### Strain along [1-100] under uniaxial stress and the density of Mn3Pt (P6_3/mmc)

This part of the data set records a search for the strain along [1-100] under uniaxial stress that brings the density of Mn3Pt (P6_3/mmc) to 13.21 g/cm³, to within 0.01 g/cm³, using calculations with LDA in the unnamed code. Runs can be carried out at 0, +1.5, +3 and +4.5 % and at no other settings.

At 0 %, the starting point, the calculation yields 13.31 g/cm³. The result up to here was too high. Given that stretching a crystal usually lowers its density, the appropriate next setting was +1.5 %, and it gave 13.21 g/cm³. This meets the target of 13.21 g/cm³ within the tolerance, and the search stopped after two runs in total.